This section searches 13 crystals that contain germanium for one with a maximum instantaneous d-shell moment of 0.8 μB, to within 0.1 μB. Candidates are calculated one at a time with PBEsol+DMFT in w2dynamics. The crystal structures used here had been relaxed beforehand with HSE06. DMFT describes the paramagnet at 600 K.

The following table collects the maximum lasting d-shell moment of every candidate, taken from earlier calculations.

```
candidate	structure	max. lasting moment of a d shell (μB)
TiGeN2O	Cc	0.0
Hf4PdPt3Ge4	P-43m	0.0
NbCoGe	half-Heusler	0.0
TiGeO4	I-4	0.0
Zr4PdPt3Ge4	P-43m	0.0
SrCoGe2O6	C2/c	2.9
ZrNiGe	half-Heusler	0.0
Ti4PdPt3Ge4	P-43m	0.1
ZrMnIrGe	F-43m	0.3
TiNiGe	half-Heusler	0.0
TiGeP2O	Cc	0.0
RuGe	P2_13	0.1
TiPtGe	half-Heusler	0.0
```

Earlier results suggest a useful rule for crystals that contain germanium: where the maximum lasting d-shell moment is larger, the maximum instantaneous d-shell moment is mostly larger as well. The search followed this rule in choosing candidates.

As a starting point, RuGe is calculated, giving a maximum instantaneous d-shell moment of 1.5 μB. This is too high, so a crystal with a smaller maximum lasting d-shell moment is tried next: Hf4PdPt3Ge4, whose maximum lasting d-shell moment is 0.0 μB. It gives 0.8 μB. The result agrees with the target of 0.8 μB within the tolerance, and the search among the crystals ends here.